FeCo (CsCl type): adjusting share of Co replaced by Sc to reach a wanted lattice parameter a

To see at which share of Co replaced by Sc FeCo (CsCl type) attains a lattice parameter a of 2.8822 Å, within 0.0020 Å, we run a sequence of calculations with PET-OMat-S in UPET. The calculations are limited to a fixed set of settings, namely 0, 3.7, 6.25 and 12.5 %, and no values in between are available.

The first calculation is done at 3.7 %. It gives 2.8535 Å.
We are too low, but one run does not show which direction raises the value. A second run at 6.25 % gives 2.8619 Å.
From a linear estimate based on the last two runs, the target should lie near 12.4 %. The run at 12.5 %, as close as the settings allow, gives 2.8810 Å.
The result is close enough to the target of 2.8822 Å, and no further runs are needed.